**Identifying crystals that contain magnesium with a target elastic constant C13**

Which of 13 crystals that contain magnesium has an elastic constant C13 of 44 GPa, within 2 GPa? To answer this, the elastic constant C13 is calculated candidate by candidate at the SevenNet-l3i5+D3(BJ) level using SevenNet 0.13.0. For each candidate, the volume per atom is already available from earlier calculations and is reported below.

| candidate | structure | volume per atom (Å³) |
|---|---|---|
| Li2MgSb2O7 | I4/mmm | 11.47 |
| MgZn5O6 | R3 | 12.11 |
| MgZnSe2 | P3m1 | 24.39 |
| MgZnSe2 | R3m | 24.29 |
| MgS | P6_3mc | 22.32 |
| Mg2GeO4 | P-3m1 | 11.07 |
| MgCd4O5 | R3m | 15.80 |
| MgHgS2 | P3m1 | 24.10 |
| MgCdTe2 | I-42d | 33.81 |
| Mg2HfTiO6 | R3 | 10.85 |
| Mg4Ti2SiGeO12 | R3 | 9.84 |
| MgGeO3 | P4mm | 11.48 |
| CaMg2Sb2 | P-3m1 | 27.54 |

Earlier results for crystals that contain magnesium indicate that those with a larger volume per atom mostly have a lower elastic constant C13, and this trend guides the choice of candidates. The search starts with Mg2HfTiO6, yielding 86 GPa. The result is above the target, so MgHgS2, with a larger volume per atom of 24.10 Å³, is calculated next and gives 39 GPa. The last two results, joined by a straight line, point to a volume per atom of about 22.69 Å³. Among the candidates left, MgS is nearest, with 22.32 Å³, and gives 44 GPa. This crystal therefore meets the criterion of 44 GPa, and the search concludes after three runs.